Calculations with PBEsol in GPAW 26.7.0 are used to identify which of 13 films that contain tungsten reaches an ionisation energy of 7.4 eV, within 0.1 eV, by taking the candidates one at a time. The table below lists, for each candidate, the band gap obtained in earlier calculations.

| candidate | crystal structure | film | band gap (eV) |
|---|---|---|---|
| ZrCu2WO6(11-20) | R-3 | 10.4 Å | 0.9 |
| MnWO4(001) | P2/c | 5.0 Å | 1.6 |
| SrWO4(001) | I4_1/a | 5.9 Å | 4.5 |
| TiWO4(001) | P2_1/c | 4.9 Å | 0.3 |
| MgWO4(110) | I4_1/amd | 4.8 Å | 3.6 |
| Sr2ZnWO6(010) | P2_1/c | 8.4 Å | 2.3 |
| NiWO4(001) | P2/c | 4.9 Å | 0.5 |
| Sr2MgWO6(100) | I4/m | 8.3 Å | 1.8 |
| WSnTe2S2(110) | Imm2 | 5.4 Å | 0.5 |
| YWN3(001) | C2/c | 5.8 Å | 1.7 |
| WO3(11-20) | P6/mmm | 8.6 Å | 0.6 |
| Hf2WO6(010) | – | 8 Å, W at the surface | 1.5 |
| WSiC2(11-20) | P3m1 | 7.7 Å | 0.0 |

The choice of candidates is guided by what earlier results show for films that contain tungsten, namely that those with a larger band gap mostly have a higher ionisation energy. Taking Hf2WO6(010) first, we obtain 5.5 eV. The result falls short of the target. We therefore choose MgWO4(110), with its larger band gap of 3.6 eV, and the calculation gives 7.4 eV. This is within the tolerance around the target of 7.4 eV, so the crystal sought has been found.